The aim was a volume per atom of 23.345 Å³ for Y2C (R-3m), with a tolerance of 0.080 Å³, reached by varying the biaxial strain in the (0001) plane. All runs were done in VASP at the PBEsol level. Runs were available for 0, +1.5, +3 and +4.5 %, and only for these.

The search began at 0 %, which gave 22.279 Å³. +1.5 % was run next and gave 22.812 Å³. It lay on the side indicated by physics, since stretching a crystal usually gives it more volume and the value so far had been too low. The straight line through the last two points crossed the target at about +3.0 %. At +3 %, the nearest setting, the result was 23.337 Å³. The result lay within the tolerance of the target, so no further runs were made.